Finding the shear strain ε_xy that gives HfN (rock salt) the wanted energy above the undeformed crystal

Using the unnamed code with PBE, I searched for the shear strain ε_xy at which the energy above the undeformed crystal of HfN (rock salt) comes to 3.4 meV/atom, within 0.3 meV/atom. The settings we could run are +0.29, +0.57, +0.86, +1.14, +1.43, +1.71 and +2 %. Nothing in between was computed.

The first calculation, at +2 %, gives 6.9 meV/atom.

The value so far is too high. Since the energy rises as the crystal is deformed further, the next run goes to +1.14 %, which gives 2.3 meV/atom.

The target lies between the results at +1.14 % and +2 %, so next is +1.71 %, between them. It gives 5.1 meV/atom.

The results at +1.14 % and +1.71 % bracket the target. The run at +1.43 %, which lies between them, gives 3.5 meV/atom.

That is within the tolerance, so the search stops here.